Goal for Ti2TaW3 (P3m1): find the biaxial strain in the (0001) plane that gives a volume per atom of 16.263 Å³, to within 0.020 Å³. Runs are done in VASP at the r2SCAN level. Runs can be done only at -0.8, 0, +0.8 and +1.6 %.

Starting at 0 %, the calculation gives 16.397 Å³. Current value too high. As stretching a crystal usually gives it more volume, -0.8 % is the setting to try now. It gives 16.269 Å³. That is within the tolerance of the target, so the search stops here.